Among 11 crystals of four elements, a crystal with a linear thermal expansion coefficient at 300 K of 27.5 ×10⁻⁶/K, within 0.8 ×10⁻⁶/K, is sought. The candidates are calculated individually with PET-OMAD-S in UPET 0.3.1.

Previous calculations give the following shear moduli for the candidates.

```
candidate    structure  shear modulus (GPa)
K3NaMg4Sb4        I4mm                   14
Mg4Ag3AuSb4      P-43m                   16
AlGaInAs3         Imm2                   30
Al2GaAs2P           Cm                   38
Hf4SiGe3S4       I-42m                   76
Cs2InAgCl6       Fm-3m                   12
Sr5CaBi2N2      I4/mmm                   42
BaSrCu4O4        I-4m2                   24
Sc2GaInN4         R-3m                   88
CaMgGe2O6          R-3                   66
SrLaCu4Si4        Cmmm                   63
```

The selection is guided by a trend seen in earlier results for crystals of four elements: those with a higher shear modulus tend to have a smaller linear thermal expansion coefficient at 300 K.

The search starts with AlGaInAs3, and the result is 4.2 ×10⁻⁶/K. The last value being too low, Cs2InAgCl6 follows, with a lower shear modulus of 12 GPa. It returns 28.0 ×10⁻⁶/K. With this result inside the tolerance, the crystal is identified and the search stops.